This section determines the biaxial strain in the (0001) plane at which the density of GaAlP2 (R3m) equals 3.027 g/cm³ to within 0.010 g/cm³, using PW91 calculations in GPAW. Only the settings 0, +1.5, +3 and +4.5 % are accessible to the calculations.

The search begins at 0 %, where the value is 3.129 g/cm³. The current value is too high. It is known that stretching a crystal usually lowers its density. The search therefore moves to +1.5 %, which yields 3.059 g/cm³. The value moved towards the target but not far enough. Continuing in the same direction, the run at +4.5 % gives 2.924 g/cm³. As the runs at +1.5 % and +4.5 % lie on either side of the target, the setting +3 % between them is tried next and gives 2.991 g/cm³. Neither +1.5 % nor +3 % gives a result within the tolerance, although they are neighbouring settings and the target, 3.027 g/cm³, lies between their results. The closest result is 3.059 g/cm³, for +1.5 %. A linear estimate places the target at about +2.2 %.